A target lattice parameter a among crystals with the rock-salt structure

Question: which of 16 crystals with the rock-salt structure has a lattice parameter a of 5.76 Å, within 0.10 Å? The lattice parameter a is calculated with BLYP in the unnamed plane-wave code, one candidate at a time.

Already known for all candidates is the mean atomic mass:

| candidate | mean atomic mass (u) |
|---|---|
| MnO | 35.47 |
| MgO | 20.15 |
| LiCl | 21.20 |
| PbTe | 167.40 |
| NaCl | 29.22 |
| ZrS | 61.64 |
| LaTe | 133.25 |
| ZrC | 51.62 |
| TiH | 24.44 |
| SrO | 51.81 |
| LaSe | 108.94 |
| ScAs | 59.94 |
| BaS | 84.70 |
| CoO | 37.47 |
| GeSe | 75.80 |
| KBr | 59.50 |

For crystals with the rock-salt structure, earlier results suggest that the lattice parameter a is mostly larger where the mean atomic mass is higher, so the choice follows the mean atomic mass.

LaSe comes first. Its lattice parameter a is 6.23 Å. This is too high. The next candidate should have a lower mean atomic mass. BaS, at 84.70 u, gives 6.54 Å. The result for BaS moved away from the target, against the rule of thumb, so mean atomic mass is not all that counts. The search goes on. To come down, the next choice is ZrC, whose mean atomic mass of 51.62 u is lower. It gives 4.76 Å. From the last two results, a straight line points to a mean atomic mass near 70.20 u. GeSe is nearest among those left, with 75.80 u, and gives 5.83 Å. This is the crystal that was wanted, and the search ends.